We're looking among 11 crystals of space group R-3m for one with an elastic constant C33 of 111 GPa, to within 20 GPa. We work through them one by one, using PET-MAD-S 1.6 in UPET 0.3.1.

Let's start from what we have: the mean nearest-neighbour distance of every candidate, known from earlier calculations.

| candidate | mean nearest-neighbour distance (Å) |
|---|---|
| CdAg4Sb2 | 2.8922 |
| Nb5C2N3 | 2.2054 |
| TaMoSi2 | 2.5159 |
| Li4AgBr5 | 2.7565 |
| HfZnN2 | 2.2078 |
| Zn2Ag3 | 2.7503 |
| AlRuN2 | 2.0476 |
| Zr3HfN4 | 2.2759 |
| TaSiC2 | 2.0989 |
| Li4AgF5 | 2.0602 |
| Sc4Zn2CuIr | 2.8106 |

For crystals of space group R-3m, a larger mean nearest-neighbour distance has mostly gone with a lower elastic constant C33 in earlier results, so that's a useful guide here.

We start with HfZnN2, and its elastic constant C33 comes out at 340 GPa. The value being too high, the search turns to TaMoSi2, which has a larger mean nearest-neighbour distance (2.5159 Å). Its calculated value is 212 GPa. A linear estimate from the last two runs points to a mean nearest-neighbour distance of around 2.7590 Å. So next is Li4AgBr5, at 2.7565 Å, and the result is 57 GPa. A straight line through the last two results puts the target at a mean nearest-neighbour distance of about 2.6727 Å. The closest remaining candidate is Zn2Ag3, at 2.7503 Å, and it gives 153 GPa. Think of it as a window on mean nearest-neighbour distance, from 2.7503 Å up to 2.7565 Å. The results so far, together with the rule behind the search, say the crystal for 111 GPa belongs in there. No candidate we still have untried is inside the window. Zn2Ag3 is the closest, with 153 GPa.